Target: a minimum direct gap of 0.84 eV ± 0.03 eV. Candidates: 9 crystals of space group P3m1. Method: PBE+D4, CP2K, one candidate per run. Structural relaxation preceded these calculations and was done with PBE+D3(BJ).

Below is the known mean atomic mass of every candidate.

```
candidate   mean atomic mass (u)
Al4Te2SeS                   59.3
Ga4TeSe3                    80.4
GaIn3Se3S                   85.4
Ga4Te2SeS                   80.6
AlGa2InSe4                  74.6
InSbPN                      70.4
Ga2TeSe                     86.5
Ga3InSe2S2                  68.3
GaInSeS                     73.9
```

For crystals of space group P3m1, previous results show that the minimum direct gap is mostly smaller where the mean atomic mass is higher. The next candidate is chosen with this in mind.

The first candidate is GaIn3Se3S, and its minimum direct gap comes out at 0.46 eV. Below target. Next: AlGa2InSe4, lower mean atomic mass (74.6 u). Result: 0.84 eV. This is the crystal that was sought, and the search ends.